The target is a band gap of 5.684 eV, with a tolerance of 0.200 eV. We compute candidates from 13 crystals that contain molybdenum one after the other, using HSE06+D3(BJ) in VASP. We take the crystal structures as relaxed with r2SCAN+D3(BJ) and do not relax them again. We start from the mean atomic mass, which is known for all candidates:

```
candidate,structure,mean atomic mass (u)
MoSe2,R3m,84.63
NbMoSe4,P-6m2,84.12
ZrHfMo4O16,C2/m,41.34
MoSeS,P-3m1,68.99
MoF6,Pnma,29.99
MoS2,P6_3/mmc,53.36
MoTe2,P2_1/m,117.05
WMoSe2S2,P3m1,83.64
TaMoS4,P-6m2,67.52
WMo2S6,P-6m2,63.12
NbW2MoS8,Pmm2,67.75
MoSeS,P-6m2,68.99
MoSeS,R3m,68.99
```

Among crystals that contain molybdenum, a higher mean atomic mass has mostly gone together with a smaller band gap in earlier results, and the search makes use of this.

For MoSe2, the first candidate, we obtain a band gap of 1.396 eV. The result lies below the target. We move to a lower mean atomic mass and choose ZrHfMo4O16 (41.34 u), which yields 4.368 eV. This is too low, so we take a crystal with a lower mean atomic mass next: MoF6, whose mean atomic mass is 29.99 u. It gives 5.788 eV. This crystal is the one the search looks for, and the search ends after three runs.